The aim is to find the biaxial strain in the (0001) plane at which GaInO3 (R32) has a strain normal to the plane of 1.9 %, within 0.2 %. Method: RPBE in SIESTA 5.4.2. Runs are possible only at the following settings: -2.4, -1.2, +1.2 and +2.4 %.

The first run, at +1.2 %, gives -1.0 %. So far the result is too low. Because a crystal that is stretched in a plane usually gets thinner across it, the search moves to -1.2 %, which gives 1.0 %. The last two results, joined by a straight line, hit the target at about -2.3 %. A run at -2.4 %, the nearest setting, gives 2.0 %. This meets the target of 1.9 % within the tolerance, and the search ends after three runs.